Problem: find the biaxial strain in the (0001) plane for which the mean nearest-neighbour distance of LiLa2FeO6 (R-3) is 1.9977 Å, within 0.0010 Å. Method: calculations with CHGNet 0.3.0, carried out in the chgnet package. The available settings are -2.4, -1.2, 0, +1.2 and +2.4 %, and no other values can be run.

We start at 0 %. The result is 2.0116 Å.

The value so far is too high. Since stretching a crystal usually moves its atoms apart, the next setting to try is -2.4 %, which gives 1.9970 Å. That result is close enough to 1.9977 Å, and the search stops after two runs.